This search looks for the strain along [0001] under uniaxial stress that brings the volume per atom of Nb5C6 (P6_3/mcm) to 11.996 Å³. A deviation of up to 0.008 Å³ is accepted. All runs use PBE in VASP. Calculations could be carried out at -3, -2, -1 and 0 % and at no other settings.

The starting point is 0 %. It gives 12.014 Å³.

The value obtained so far is too high. Since stretching a crystal usually gives it more volume, the search moves to -1 %. This run gives 11.974 Å³. Between -1 % and 0 % there is no further setting to try. The target of 11.996 Å³ falls between their results, yet neither is close enough. Of the two, 0 % comes closest with 12.014 Å³. A straight line through both results crosses the target at roughly -0.4 %.